The aim was to find, among 11 crystals that contain tellurium, a crystal whose shear modulus equals 43 GPa to within 1 GPa. Each candidate was calculated in turn using PBE+D3(BJ) in the unnamed code.

Prior calculations have established the volume per atom of all the candidates, and we summarise them as follows.

```
candidate           volume per atom (Å³)
SnTeSe (P3m1)                       27.1
Ga4Te3Se (P-6m2)                    28.6
W2Mo2TeSe7 (P3m1)                   20.3
WMoTe4 (P-6m2)                      24.2
Bi3Te2S (P-3m1)                     31.2
TiGePTe2 (R3m)                      22.2
Bi4Te5Se (R3m)                      32.7
W2Mo2TeSe6S (P3m1)                  20.0
WMoTe4 (Cm)                         24.4
La4Te3S3 (R3m)                      32.4
In4TeSe2S (P3m1)                    29.9
```

For crystals that contain tellurium, previous calculations indicate that those with a larger volume per atom mostly have a lower shear modulus, and the next candidate was chosen on this basis.

We began with Bi3Te2S, for which the shear modulus was calculated to be 22 GPa. To raise the value, a candidate with a smaller volume per atom was selected. WMoTe4 (P-6m2), with 24.2 Å³, gave 41 GPa. With the result below the target, the search moved to W2Mo2TeSe7, whose volume per atom is smaller at 20.3 Å³, and obtained 43 GPa. This crystal thus satisfies the target of 43 GPa and concludes the search.